Which biaxial strain in the (001) plane gives the minimum direct gap we want for ZnInSiN3 (Cc)

This search looks for the biaxial strain in the (001) plane at which the minimum direct gap of ZnInSiN3 (Cc) hits 1.773 eV to within 0.020 eV, using PBEsol as implemented in VASP. The setup allows runs at -1.2, 0, +1.2 and +2.4 % and at nothing in between.

Starting point: +1.2 %, which gives 1.817 eV.

Too high, but one point says nothing about the direction. A second run at +2.4 % gives 1.732 eV. We stop here with no setting that works. The results for +1.2 % and +2.4 % lie on either side of 1.773 eV, and these two settings are next to each other, so there is nothing in between to try. Neither is within the tolerance. The closest is +2.4 %, giving 1.732 eV, and a straight line between the two results crosses the target at about +1.8 %.